# Searching crystals of three elements for a given elastic constant C33

Here the search is over 8 crystals of three elements for an elastic constant C33 of 205.7 GPa, allowing 10.0 GPa. The calculations are done one at a time with MACE-MPA-0 in MACE 0.3.16. For each candidate we already have the mean nearest-neighbour distance from earlier calculations:

| candidate | mean nearest-neighbour distance (Å) |
|---|---|
| Hf3Ge3N8 (R-3m) | 1.9905 |
| Mn2FeCo2 (I4/mmm) | 2.4091 |
| ZnGeN2 (R3m) | 1.8995 |
| La2Be3As4 (P-6m2) | 2.3902 |
| NiPb3P4 (I-42m) | 2.3935 |
| Sc2CoPb (P4/mmm) | 2.8270 |
| Pt3SnTe8 (P-3m1) | 2.7525 |
| Ti2RuC (P6_3/mmc) | 2.2542 |

Earlier results for crystals of three elements suggest that a larger mean nearest-neighbour distance usually goes with a lower elastic constant C33, and we use that to guide the choice.

Starting with ZnGeN2, the calculated elastic constant C33 is 301.0 GPa.

That is too high, so the next candidate should have a larger mean nearest-neighbour distance: Ti2RuC, with 2.2542 Å. It gives 301.0 GPa.

The value is above the target. A crystal with a larger mean nearest-neighbour distance is needed, so I took Mn2FeCo2 (mean nearest-neighbour distance of 2.4091 Å), and it gives 246.0 GPa.

This is too high. Going to a larger mean nearest-neighbour distance leads to Pt3SnTe8, at 2.7525 Å, which gives 46.4 GPa.

After four runs, the search ends without a match. Going by the results so far and the rule that guided the search, the crystal we want should have a mean nearest-neighbour distance between 2.4091 Å and 2.7525 Å, but none of the candidates left untried falls in that range. The closest result was that of Mn2FeCo2, at 246.0 GPa.